# Reaching a target mean nearest-neighbour distance in ZrTaCN (R3m) through the biaxial strain in the (0001) plane

To find the biaxial strain in the (0001) plane at which ZrTaCN (R3m) has a mean nearest-neighbour distance of 2.270 Å (within 0.002 Å), I ran PET-OMat-S calculations in UPET. Runs are restricted to the following settings: 0, +1.5, +3 and +4.5 %.

The first run is at 0 % and gives 2.241 Å. So far the value is too low. The next setting follows from the fact that stretching a crystal usually moves its atoms apart, which points to +3 %. Its result is 2.271 Å. That meets the target within the tolerance, and the search ends there.